Calculations with PBE in VASP are used to find out which biaxial strain in the (0001) plane brings the volume per atom of Hf2Ti2NbC5 (R3m) to 11.105 Å³, to within 0.020 Å³. No settings other than -1.5, -0.75, 0, +0.75 and +1.5 % can be used in the calculations.

At 0 %, the first calculation gives 11.352 Å³.

The current result is too high. From physics it is known that stretching a crystal usually gives it more volume. Following this, the next run used −1.5 % and gave 11.106 Å³. The result is within the tolerance, so the search is complete after two runs.